r2SCAN calculations in the unnamed code are used to find the biaxial strain in the (010) plane that gives Al3InAs4 (Amm2) a minimum direct gap of 1.58 eV. A result within 0.01 eV counts as a match. Only -1.5, -1, -0.5 and 0 % can be used as settings.

The first run, at 0 %, gives 1.63 eV. The search began at the end of the range. That first value was too high. So the remaining settings all lie on one side. Next comes -0.5 %, which gives 1.58 eV. That is within the allowed distance from 1.58 eV. The search is complete.